Search over biaxial strain in the (001) plane for a chosen in-plane stress of CdCu2SnO4 (C2/m)

At which biaxial strain in the (001) plane does the in-plane stress of CdCu2SnO4 (C2/m) come to −4.9 GPa, within 0.5 GPa? Calculations with PET-MAD-S 1.6 in UPET answer this. Results are available for -2, -1, +1 and +2 %, and nowhere in between.

The search opens with a run at +1 %, which gives 2.4 GPa. The value so far is too high. Since more stretching needs more tensile stress, the next run uses −2 %, which gives −4.6 GPa. This is within the tolerance, so the search ends here.